# Which strain along [11-20] under uniaxial stress brings PSe (P-3m1) to the wanted mean nearest-neighbour distance

You wanted to know at which strain along [11-20] under uniaxial stress PSe (P-3m1) has a mean nearest-neighbour distance of 2.494 Å, to within 0.001 Å. I ran LDA in CP2K at several settings to find out. Keep in mind that the calculations can only be done at 0, +0.75, +1.5 and +2.25 %.

The first run, at 0 %, gave 2.504 Å.
After the first result came back too high at an end of the range, the search could only go one way. +0.75 % was next in line and returned 2.500 Å.
Still short of the target after a step the right way, I tried +1.5 %, which gave 2.497 Å.
A straight line through the last two runs reaches the target at about +2.25 %. The nearest setting available is +2.25 %, which gave 2.494 Å.
Since that falls inside the tolerance, no further runs were needed. In total it took four runs.